### The pressure required for a given lattice parameter a of Ti (hcp)

For Ti (hcp), the pressure is sought at which the lattice parameter a equals 2.845 Å, within 0.005 Å. Calculations with PBEsol, carried out in Quantum ESPRESSO, provide the answer. It should be understood that results can be obtained solely at 0, 4, 8, 12 and 16 GPa.

The initial run is made at 0 GPa. It gives 2.902 Å.

The next run uses 8 GPa and gives 2.843 Å. This setting was chosen because the value so far was too high, and pressure usually shortens the lattice parameters.

The result is thus close enough to the target, and the search is complete after two runs.